Tuning WO3 (P6/mmm) to a set lattice parameter c through the share of W replaced by Mo

Search for WO3 (P6/mmm): at what share of W replaced by Mo is the lattice parameter c equal to 3.794 Å, within 0.001 Å? Each run is an r2SCAN calculation in VASP. Runs are available only at 0, 33.3, 66.7 and 100 %.

At 66.7 %, the first run gives 3.799 Å. That is too high. One run does not show which way to go. A second run is made at 33.3 %. It gives 3.804 Å.

That step went the wrong way. The next run is at 100 % instead. It gives 3.794 Å. This meets the target of 3.794 Å. No further runs.